For AlRh (CsCl type), we look for the pressure that brings the bulk modulus to 218 GPa, allowing a deviation of 1 GPa, and we do so by running PET-OMAD-S calculations in UPET. The only settings at which we can run the calculation are 0, 1.5, 3 and 6 GPa.

At 0 GPa, the first calculation gives a value of 190 GPa. A value that is too low at an end of the range tells us which way to go, since settings exist on one side only. The next step is 3 GPa, and this run gives 204 GPa. The straight line through the two most recent runs crosses the target at about 6.0 GPa. Taking the closest available setting, 6 GPa, we find 218 GPa. Since this is within the tolerance of the target, the search ends at this point.

All of the runs described above appear in the table below, which keeps them in the order in which they were made.

\begin{tabular}{lr}
\hline
pressure (GPa) & bulk modulus (GPa) \\
\hline
0 & 190 \\
3 & 204 \\
6 & 218 \\
\hline
\end{tabular}